## Search over strain along [1-100] under uniaxial stress for a target transverse strain of WMo3 (R-3m)

The target was a transverse strain of -0.536 % for WMo3 (R-3m), with a tolerance of 0.070 %, and the setting to find was the strain along [1-100] under uniaxial stress. All runs used PBE in VASP. The set of settings open to calculation was -2.4, -1.2, +1.2 and +2.4 %, and nothing else.

The starting point was -1.2 %, and the run there gave 0.375 %.

Since a crystal that is stretched in one direction usually shrinks across it and the current value was too high, the next run went to +1.2 %. That run gave -0.366 %.

The step was in the right direction but too small. Going further to +2.4 % gave -0.726 %.

No setting hit the target. The results for +1.2 % and +2.4 %, which are neighbours among the available settings, bracketed -0.536 %, but neither was within the tolerance. The closest was +1.2 % at -0.366 %, and a straight line between the two results reaches the target at about +1.8 %.